Calculations with PBEsol in GPAW are used to find the share of Al replaced by In at which the lattice parameter c of Al2O3 (R-3c) matches 14.09 Å, with a tolerance of 0.07 Å. Runs were possible at 0, 25, 50, 75 and 100 % only, and the discussion below is confined to these settings.

As a starting point, the calculation at 0 % gives 13.06 Å.

With the initial run placed at the end of the range and its result lying below the target, every remaining candidate setting lies on a single side. Of these, 25 % is taken next, and it gives 13.35 Å.

From the last two runs, a linear estimate gives about 89 %. Of the available settings, 100 % lies closest, and it yields 14.52 Å.

A linear estimate based on the last two runs places the target near 72 %. The closest setting that can be used is 75 %, and there the result is 14.06 Å.

With this result, the target of 14.09 Å is met within the tolerance, and the search concludes after four runs.